### The elastic constant C11 of crystals that contain magnesium and the choice of a crystal

We now seek, among 9 crystals that contain magnesium, a crystal with an elastic constant C11 of 52.5 GPa, allowing 4.0 GPa. The elastic constant C11 is obtained with r2SCAN in VASP for one candidate after another.

The table below lists the mean nearest-neighbour distance of each candidate, as known from earlier calculations.

| candidate | structure | mean nearest-neighbour distance (Å) |
|---|---|---|
| MgHgS2 | R-3m | 2.392 |
| CaMgFeH6 | F-43m | 1.750 |
| MgNi2Sn | Heusler | 2.645 |
| Mg3Bi | Cu3Au type | 3.233 |
| MgSnPbS3 | P3m1 | 2.792 |
| YbMg2Sb2 | P-3m1 | 2.921 |
| Mg4SiGe | P4/mmm | 2.744 |
| Mg2HgSeS2 | P3m1 | 2.501 |
| MgGa2O4 | spinel | 1.977 |

Earlier results for crystals that contain magnesium show that those with a larger mean nearest-neighbour distance mostly have a lower elastic constant C11. This guides the choice of the next candidate. We begin with MgGa2O4 and obtain 258.1 GPa. This is too high, so the next candidate should have a larger mean nearest-neighbour distance: Mg3Bi, with a mean nearest-neighbour distance of 3.233 Å. It gives 54.4 GPa. This crystal satisfies the search, which ends here after two runs.